For Sc (hcp), the volume per atom is to be brought to 25.3 Å³ within 0.1 Å³ by choosing the uniaxial strain along z. Runs use PBE in the unnamed plane-wave code. Calculations are limited to -0.63, 0, +2.2 and +4.76 %.

Starting at 0 %, the value comes out at 24.7 Å³. So far the result is too low. It is known that stretching a crystal usually gives it more volume. The search therefore moves to +2.2 %, which gives 25.3 Å³. That meets the target of 25.3 Å³ within the tolerance, so no further runs are needed.